### Target band gap among crystals that contain strontium

This page records a search among 14 crystals that contain strontium for a band gap of 1.03 eV, within 0.20 eV. Each candidate is calculated in turn with PBEsol in GPAW.

Values of mean nearest-neighbour distance, known for each candidate from previous calculations, are summarised in the following table.

```
candidate	mean nearest-neighbour distance (Å)
SrScSi4 (I-4m2)	2.525
SrPbF4 (R-3m)	2.505
SrPdPt4 (P-6m2)	2.749
SrZnF4 (P4/mmm)	2.275
SrIn3 (P6_3/mmc)	3.229
SrPd2As2 (I4/mmm)	2.695
SrCaSn (Pnma)	3.255
SrTiO3 (P4/mbm)	2.108
Sr3Zr3Co2Ni2 (Cm)	2.577
SrMgTi2O6 (Fm-3m)	2.087
SrZn2P2 (P-3m1)	2.551
SrAg5 (P6/mmm)	2.878
Sr4As2O (I4/mmm)	2.719
SrAgSF (P4/nmm)	2.556
```

For crystals that contain strontium, earlier results indicate that the band gap is mostly smaller when the mean nearest-neighbour distance is larger. This trend was applied when selecting candidates.

The first candidate is SrTiO3, for which 1.85 eV is obtained. Too high a value is found, so the search moves to a larger mean nearest-neighbour distance. For SrZnF4, with 2.275 Å, 3.95 eV is obtained. Against the rule of thumb, SrZnF4 led further from the target, which shows that more than the mean nearest-neighbour distance matters. The search is continued nonetheless. Since the value is too high, a larger mean nearest-neighbour distance is looked for. SrAg5 (2.878 Å) is chosen and gives 0.00 eV. Following a straight line through the last two results, a mean nearest-neighbour distance of about 2.721 Å should fit. Sr4As2O, with 2.719 Å, is the nearest remaining and gives 1.10 eV. Since the result lies within the tolerance of the target, the search among the crystals is ended here, after four runs.